Which of 12 crystals that contain nitrogen has a mean nearest-neighbour distance of 1.92 Å, within 0.03 Å? To find out, we calculate the mean nearest-neighbour distance for one candidate after another with PET-OMAD-S in UPET 0.3.1.

Each candidate's mean atomic mass is known in advance, as shown in the following table.

| candidate | mean atomic mass (u) |
|---|---|
| AlIn3N4 (Pm) | 53.4 |
| Al2InBN4 (Pmm2) | 29.5 |
| W3MoN4 (P-6m2) | 87.9 |
| Ti2NbC2N (I4mm) | 37.8 |
| Ta2NbN3 (P-6m2) | 82.8 |
| NaH2N (Fddd) | 9.8 |
| Mg3N2O8 (P2_1/c) | 17.6 |
| YSc2Ga2N5 (R3m) | 38.8 |
| Sr6BiSbN2 (Fm-3m) | 88.4 |
| Y3In2BN6 (P4mm) | 49.3 |
| ScAlN2 (Cm) | 25.0 |
| Al3As2N (Cmc2_1) | 40.8 |

The choice is guided by a pattern seen in earlier results for crystals that contain nitrogen: a higher mean atomic mass mostly comes with a larger mean nearest-neighbour distance.

1. A first calculation for Ti2NbC2N gives a mean nearest-neighbour distance of 2.11 Å.
2. The target lies below this value. The next crystal should have a lower mean atomic mass, and ScAlN2, at 25.0 u, is chosen. Its result is 1.94 Å.

This crystal meets the tolerance, and the search closes after two runs.